# Finding a target transverse speed of sound among crystals of three elements

One candidate at a time, the transverse speed of sound of 11 crystals of three elements is calculated with PW91 in SIESTA 5.4.2 until one comes to 2.4 km/s, within 0.1 km/s. The table below lists the mean atomic mass already known for each candidate.

| candidate | mean atomic mass (u) |
|---|---|
| Al3P2N (I-4m2) | 26.15 |
| GaH2F (P4/mmm) | 22.68 |
| KMgBi (P4/nmm) | 90.79 |
| MgSnN2 (R3m) | 42.76 |
| NaBiTe2 (R-3m) | 121.79 |
| Li2ZrTi (Imma) | 38.24 |
| TaInO2 (P-6m2) | 81.94 |
| HgCdSe2 (P3m1) | 117.74 |
| Mg2SeS (R3m) | 39.91 |
| TaNbP2 (Imm2) | 83.95 |
| TaNbBi2 (Imm2) | 172.95 |

Trend from earlier results, limited to crystals of three elements: higher mean atomic mass, mostly lower transverse speed of sound. Candidates are picked accordingly. Run 1 is NaBiTe2. Its transverse speed of sound is 1.7 km/s. This is too low, so the next candidate has a lower mean atomic mass: KMgBi, with 90.79 u. It gives 1.7 km/s. To bring the value up, MgSnN2 is taken next, with a lower mean atomic mass of 42.76 u. It gives 3.3 km/s. The straight line through the last two results reaches the target at a mean atomic mass of about 69.78 u, and TaInO2 (81.94 u) is closest among those left. It gives 2.4 km/s. This is the crystal sought, and the search ends.